**Finding the biaxial strain in the (001) plane that sets the maximum zone-centre phonon frequency without LO shift of MgZnO2 (P-4m2)**

We wish to know the biaxial strain in the (001) plane at which the maximum zone-centre phonon frequency without LO shift of MgZnO2 (P-4m2) comes to 596.8 cm⁻¹, give or take 0.8 cm⁻¹. Calculations with rigid-ion Morse, carried out in LAMMPS 22 Jul 2025, will settle the question. The settings at which a run can be made are -0.5, 0, +0.5 and +1 %, and none besides.

We begin at 0 % and obtain 607.0 cm⁻¹.

Too high so far. To learn which way the value moves, we add a run at +0.5 %, which yields 601.7 cm⁻¹.

A straight line through the last two runs reaches the target at about +0.96 %. The nearest available setting is +1 %, which gives 596.4 cm⁻¹.

This meets the target of 596.8 cm⁻¹ within the tolerance, and the search ends after three runs.